We want the strain normal to the plane of Ga2SbP (P3m1) to be -0.7 %, within 0.1 %, and vary the biaxial strain in the (0001) plane to get there. The calculations use PBE in VASP. Possible runs are restricted to the settings -2, -1, +1 and +2 %.

Run 1 is at +1 %. It gives -0.3 %.

So far the result is too high. From physics we know that a crystal that is stretched in a plane usually gets thinner across it. Following that, the next run is at +2 %, which gives -0.7 %. This is within the tolerance, so the search stops here.